Adjusting biaxial strain in the (001) plane to reach a chosen in-plane stress in ZrHfTi2O8 (I-4)

Question: at which biaxial strain in the (001) plane does the in-plane stress of ZrHfTi2O8 (I-4) reach −10.760 GPa, within 1.000 GPa? Calculations with MACE-MPA-0 in MACE are used to find out. We can set up runs at -2.4, -1.2, +1.2 and +2.4 % and at no other setting.

First run at +2.4 %: 9.333 GPa. So far the value is too high. Known from physics: more stretching needs more tensile stress. Next run uses +1.2 % and gives 4.924 GPa.

On a linear estimate the target lies at about −3.1 %. The closest setting that can be run is −2.4 %: −10.823 GPa. That is within the tolerance of the target, so the search stops here.